Tuning the transverse strain of Mo2TeSeS2 (P3m1) through the strain along [0001] under uniaxial stress

This search targets a transverse strain of −0.04 % (within 0.01 %) for Mo2TeSeS2 (P3m1) by varying the strain along [0001] under uniaxial stress. All runs use PET-MAD-S 1.6+D3(BJ) in UPET 0.3.1. Calculations were feasible at -2, -1, +1 and +2 % and at no other setting.

The initial run at −1 % gives a value of 0.05 %. At this point my result was too high. It is known that a crystal that is stretched in one direction usually shrinks across it, so the next setting I chose was +2 %, and it yielded −0.08 %. From a linear estimate based on the last two runs, I expect the target near +1.1 %. I run the closest available setting, +1 %, and obtain −0.04 %. This matches the target of −0.04 % within the tolerance, so I stopped the search after three runs.